Screening of crystals that contain oxygen by minimum direct gap

Task: among 9 crystals that contain oxygen, find one with a minimum direct gap of 1.79 eV ± 0.10 eV. Candidates are calculated one by one with LDA in CP2K 2026.2.

Already available for all candidates is the mean atomic mass:

| candidate | structure | mean atomic mass (u) |
|---|---|---|
| KLaSn2O6 | I-42m | 51.14 |
| GaInCdO4 | Imma | 51.56 |
| V2ZnO6 | C2/m | 29.25 |
| TiSnPb2O6 | I4/m | 67.70 |
| YScAl2O6 | P-3m1 | 28.38 |
| Si2SnO6 | C222 | 30.10 |
| CdAs2O6 | P-31m | 39.81 |
| SiCO4 | F-43m | 17.35 |
| PbZrO3 | P4mm | 69.28 |

Previous results show that, for crystals that contain oxygen, the mean atomic masses and minimum direct gaps mostly move in opposite directions: a higher mean atomic mass goes with a smaller minimum direct gap. The choice was made accordingly.

The search begins with GaInCdO4, which gives 1.12 eV.

To raise the value, CdAs2O6 is calculated (mean atomic mass 39.81 u, lower): 2.44 eV.

By the linear estimate, the mean atomic mass should be about 45.60 u. Nearest among the remaining crystals: KLaSn2O6, 51.14 u, giving 1.78 eV.

This matches the target within the tolerance, and the search ends with this crystal.